# Finding the share of Si replaced by Sb at which TiSi2 (Cmcm) reaches a target distance to the site's neighbours

We want the share of Si replaced by Sb at which TiSi2 (Cmcm) has a distance to the site's neighbours of 2.91 Å. A tolerance of 0.01 Å is allowed. The runs use r2SCAN in VASP. The available settings are 0, 5, 12.5 and 25 %. No other values can be run.

The search begins at 5 %, where the value is 2.88 Å.

The result lies below the target. To see which way to move, we run at 25 %. The value there is 3.10 Å.

The runs at 5 % and 25 % lie on opposite sides of the target. A setting between them, 12.5 %, gives 2.91 Å.

This is within the tolerance. The search ends after three runs.